This search covers 12 crystals that contain aluminium. The aim is a mean nearest-neighbour distance of 2.67 Å, within 0.03 Å, calculated with r2SCAN in VASP, one crystal after another.

For guidance we list the known mean atomic mass of each candidate:

```
candidate       structure  mean atomic mass (u)
ScAl3Ga2N6             Cm                 29.12
AlSb            rock salt                 74.37
Ti4AlSnC2           P-6m2                 45.15
AlGaAg2S4          P222_1                 55.09
Al2Ga3InAs5P           Cm                 65.29
Al2Ga3In4BSb10         C2                 97.54
Nb6AlGa              Pm-3                 81.77
BaSrNbAlO6         I4/mmm                 44.08
Al5B2P7               R3m                 26.67
YAl4InN6               Cm                 32.97
Al2InP3              P3m1                 43.62
TaAlCo               Cmmm                 88.95
```

For crystals that contain aluminium, earlier results link a higher mean atomic mass to a larger mean nearest-neighbour distance in most cases. That guides which candidate comes next.

We begin the search at Nb6AlGa, which yields 2.63 Å. That is too low, so we move to a crystal with a higher mean atomic mass: TaAlCo, at 88.95 u. It gives 2.66 Å. This crystal is the one the search looks for, so it stops here.